Which of 12 crystals that contain sodium has a band gap of 2.121 eV, within 0.080 eV? To find out, the band gap is calculated for one candidate at a time with PBEsol+SOC in FLEUR. The structures used here were not relaxed with the same method but had been relaxed beforehand with PBEsol. The mean atomic mass is already known for every candidate, and the table below lists it.

| candidate | mean atomic mass (u) |
|---|---|
| NaAuS (P6_3/mmc) | 84.0 |
| NaAuSe (P4/nmm) | 99.6 |
| Na2TaNbO6 (P4/m) | 41.6 |
| NaInO (P4/mmm) | 51.3 |
| Na2MgSn (P6_3/mmc) | 47.2 |
| NaAuSe (P6_3/mmc) | 99.6 |
| Na2Se (antifluorite) | 41.7 |
| Na2O (antifluorite) | 20.7 |
| Na2Te (antifluorite) | 57.9 |
| NaTaO3 (P4/mbm) | 50.4 |
| Na4SeS (P4/mmm) | 33.8 |
| NaAgSe (P4/nmm) | 69.9 |

Among crystals that contain sodium, a higher mean atomic mass has mostly gone together with a smaller band gap in earlier results, and the search uses this to decide which candidate to try. Taking Na2Se first, we obtain 1.880 eV. Since the value lies below the target, we turn to a crystal with a lower mean atomic mass, namely Na4SeS with 33.8 u, and obtain 2.083 eV. With that, the search is over, since this crystal matches the target within the tolerance after two runs.